At what strain along [001] under uniaxial stress does the uniaxial stress of In2AsP (P-4m2) reach -0.50 GPa, to within 0.10 GPa? We answer this with calculations using LDA in CP2K. The choice is restricted to -2, -1, +1 and +2 %, since these are the only settings at which a run can be made.

The first run, at +1 %, gives 0.54 GPa. So far the value is too high. Physics gives a clear hint here: more stretching needs more tensile stress. Following that hint, we move to -1 % and obtain -0.50 GPa. That is close enough to the target of -0.50 GPa, so we stop.